**Screening of crystals that contain bismuth for a given formation energy**

We sought the crystal among 11 crystals that contain bismuth whose formation energy is −2.3339 eV/atom, within 0.0800 eV/atom. The formation energy was calculated for one candidate at a time with MACE-MPA-0 in MACE 0.3.16.

For each candidate, the mean nearest-neighbour distance has been calculated previously. The values are collected below.

```
candidate    structure  mean nearest-neighbour distance (Å)
Mg2In2HgBi          Pm                               3.1027
BaSrBi4O12        P2/m                               2.2114
Lu2BiAs         P4/nmm                               2.7618
Ba3Bi2O6        I4/mmm                               2.3505
Bi2SbAs5Te6         Pm                               2.8365
SrSnBi2O6          R32                               2.1503
NaRu2BiO6         P4mm                               2.0765
Bi3As5Te6           Pm                               2.8349
Ca2TaBiO6       P4/mmm                               2.2123
AlGaBiSb           R3m                               2.7128
RbBiS2            R-3m                               3.0011
```

The search is guided by a trend seen in earlier results for crystals that contain bismuth. In these, a larger mean nearest-neighbour distance is mostly accompanied by a higher formation energy. The first calculation, for Ba3Bi2O6, gave −2.1433 eV/atom. The value was too high. The next candidate, Ca2TaBiO6, has a smaller mean nearest-neighbour distance of 2.2123 Å, and it gave −2.3276 eV/atom. It is therefore the crystal that was looked for. The search required two runs.